The task is to find a crystal with a band gap of 1.67 eV, within 0.20 eV, among 9 crystals of space group Pm. Each candidate is calculated separately with HSE06@PBE in GPAW. The calculations start from structures relaxed with another method, LDA. The mean atomic mass of every candidate is already known. The table lists it.

| candidate | mean atomic mass (u) |
|---|---|
| MgCd2HgTe4 | 120.0 |
| MgZnCd4S6 | 61.0 |
| Ge2SiN4 | 32.8 |
| Zn3BeCd4Te8 | 104.7 |
| Ga2AsP | 61.3 |
| Al2In2SbAs3 | 78.8 |
| Si2GeN4 | 26.4 |
| Sr4ICl7 | 60.5 |
| YAlGa2As4 | 69.4 |

Among crystals of space group Pm, a higher mean atomic mass has in earlier results mostly gone together with a smaller band gap. The search draws on this tendency.

The first candidate is MgZnCd4S6. Its band gap comes out as 2.54 eV.

Since the value is too high, the next candidate should have a higher mean atomic mass. For Al2In2SbAs3 (78.8 u), the result is 1.15 eV.

A linear estimate gives a mean atomic mass of about 72.1 u for the target. Of the candidates left, YAlGa2As4 lies closest, at 69.4 u. It gives 1.19 eV.

Since the value is too low, the next candidate should have a lower mean atomic mass. For Ga2AsP (61.3 u), the result is 1.95 eV.

The rule that guided the search, together with the results obtained, points to a mean atomic mass between 61.3 u and 69.4 u. No candidate that remains untried has a mean atomic mass in this range. The search therefore ends here without a result. Of the crystals computed, Ga2AsP came closest, with 1.95 eV.